Which of the 14 crystals of space group R3c has a mean nearest-neighbour distance of 1.888 Å, give or take 0.008 Å? I checked one candidate at a time with PBEsol calculations in SIESTA.

Here are the known values of the mean atomic mass for all the candidates.

```json
[
  {"candidate": "ZrMnO3", "mean atomic mass (u)": 38.8},
  {"candidate": "NaNbO3", "mean atomic mass (u)": 32.8},
  {"candidate": "ScBiO3", "mean atomic mass (u)": 60.4},
  {"candidate": "VCrO3", "mean atomic mass (u)": 30.2},
  {"candidate": "NaTaO3", "mean atomic mass (u)": 50.4},
  {"candidate": "HgPbF3", "mean atomic mass (u)": 93.0},
  {"candidate": "LiTaO3", "mean atomic mass (u)": 47.2},
  {"candidate": "LiBiO3", "mean atomic mass (u)": 52.8},
  {"candidate": "LiNbO3", "mean atomic mass (u)": 29.6},
  {"candidate": "ZnSnO3", "mean atomic mass (u)": 46.4},
  {"candidate": "BiFeO3", "mean atomic mass (u)": 62.6},
  {"candidate": "AlInO3", "mean atomic mass (u)": 38.0},
  {"candidate": "AlGaO3", "mean atomic mass (u)": 28.9},
  {"candidate": "ZnGeO3", "mean atomic mass (u)": 37.2}
]
```

Earlier results for crystals of space group R3c show that those with a higher mean atomic mass mostly have a larger mean nearest-neighbour distance as well, so I used that to guide the choice.

VCrO3 came first and gave 1.953 Å.

The value was above the target. Going to a lower mean atomic mass meant AlGaO3, at 28.9 u, which gave 1.890 Å.

This one fits, and the search ended after two runs.